**Identification of a crystal with a given Debye temperature from among crystals that contain erbium**

Using MACE-MPA-0 in MACE 0.3.16, the Debye temperature is calculated for one candidate after another, in order to find which of 12 crystals that contain erbium reaches 479.66 K within 10.00 K. Already known for all candidates is the mean atomic mass, listed in the table below.

```
candidate,mean atomic mass (u)
ErAlAu (half-Heusler),130
ErNbO2 (R-3m),73
CsErSe3S (Aem2),95
ErBi2ClO4 (P4/mmm),86
CsErSe4 (P4/nbm),103
ErCoCuB2 (I-4m2),62
ErCo4Si (P-6m2),72
ErScP2O8 (I-4m2),34
ErCoAuB2 (I-4m2),89
ErLu (WC type),171
CsErS4 (P4/nbm),71
ErNbO4 (Cmmm),54
```

The choice is guided by earlier results for crystals that contain erbium: where the mean atomic mass is higher, the Debye temperature mostly takes a smaller value.

The search begins with CsErSe4. Its Debye temperature is calculated to be 187.30 K.

The result lies below the target. The next choice is therefore ErNbO4, whose mean atomic mass of 54 u is lower. Its result is 475.32 K.

The search is thus complete: this crystal meets the requirement within the tolerance.